Among 14 crystals of four elements, a crystal with an effective electron mass of 0.12 mₑ within 0.02 mₑ is sought. The candidates are calculated one after another with PBEsol in VASP. For each candidate, the minimum direct gap obtained in earlier calculations is given in the table below.

```
candidate          minimum direct gap (eV)
Sc4InBN6 (Cm)                         1.52
ZnInPS (R3m)                          0.70
NaTa2AgO6 (R3)                        1.95
HfSi2SnO8 (I-4)                       3.00
ScGa4BN6 (P3m1)                       2.24
Mg2HfSiO6 (Cc)                        4.79
GaInTeS2 (Imm2)                       1.72
KAs4BrO6 (P6/mmm)                     3.18
NaZn2TlF6 (Pmm2)                      4.29
MgAl2Se2S2 (C2)                       2.90
KMgHBr2 (Pmmm)                        4.26
K2YTe2F (Cmmm)                        1.39
Al2Ga5As6P (R3m)                      0.79
Cs6ZnSnSe6 (Cm)                       1.49
```

Among crystals of four elements, a larger minimum direct gap has been found in earlier results to go mostly with a larger effective electron mass, and the selection was guided accordingly.

For K2YTe2F, the first crystal calculated, the effective electron mass comes out as 0.33 mₑ. The value is too high, and ZnInPS, having a smaller minimum direct gap of 0.70 eV, is therefore examined. It gives 0.11 mₑ. This crystal meets the target within the tolerance and is thus the one being looked for.